# Adjusting pressure to set the minimum optical phonon frequency of HfS2 (CdI2 type)

The aim is to find the pressure at which the minimum optical phonon frequency of HfS2 (CdI2 type) equals 145.7 cm⁻¹ to within 1.0 cm⁻¹. Calculations were performed with rVV10 in VASP 6.6.1. Calculations are available only at 0, 2, 4 and 8 GPa.

The initial calculation at 0 GPa yields 137.4 cm⁻¹. An end setting was used first and its value is too low. Only one side is left to search, and 4 GPa comes next, with 151.7 cm⁻¹.

The last two results, connected by a straight line, meet the target at about 2.3 GPa. At 2 GPa, the closest available setting, the result is 145.1 cm⁻¹. The deviation from the target of 145.7 cm⁻¹ is within the tolerance, and the search ends after three runs.

All runs are summarized in the table below, in the sequence in which they were carried out.

```
pressure (GPa)  min. optical phonon at Γ (cm⁻¹)
0                                         137.4
4                                         151.7
2                                         145.1
```